Which of 15 crystals of three elements reaches a minimum direct gap of 2.0 eV, within 0.1 eV? To answer this, the minimum direct gap is computed with revPBE in VASP for one candidate at a time. Structural relaxation was carried out earlier with PBEsol, and the relaxed structures served as input for these calculations.

The following table lists the known mean atomic mass of each candidate.

| candidate | mean atomic mass (u) |
|---|---|
| Al2AsP (Pm) | 40.0 |
| ScAlN2 (P3m1) | 25.0 |
| ScNbO4 (P-4m2) | 33.6 |
| GaAlAs2 (Cm) | 61.6 |
| Y2Si2O7 (P2_1/m) | 31.5 |
| Al2AsP (R3m) | 40.0 |
| Ga3Sb2P (Imm2) | 80.6 |
| CuInS2 (I-42d) | 60.6 |
| GeSn3O8 (P2) | 46.4 |
| LaNbO4 (P-4m2) | 49.3 |
| Ga7As3P4 (R3) | 59.8 |
| Rb2Pd3Se4 (Fddd) | 89.6 |
| K2TeCl6 (Fm-3m) | 46.5 |
| GaInO3 (Cm) | 46.5 |
| HfSi3C4 (P3m1) | 38.8 |

For crystals of three elements, a higher mean atomic mass has mostly been found together with a smaller minimum direct gap in earlier results. The search uses this to decide which candidate to calculate next. Beginning with GaAlAs2, the workflow obtains a minimum direct gap of 1.1 eV. The result falls short of the target, so the search moves to LaNbO4, whose mean atomic mass of 49.3 u is lower. It gives 2.1 eV. The result matches the target of 2.0 eV within the tolerance, so the search stops with this crystal.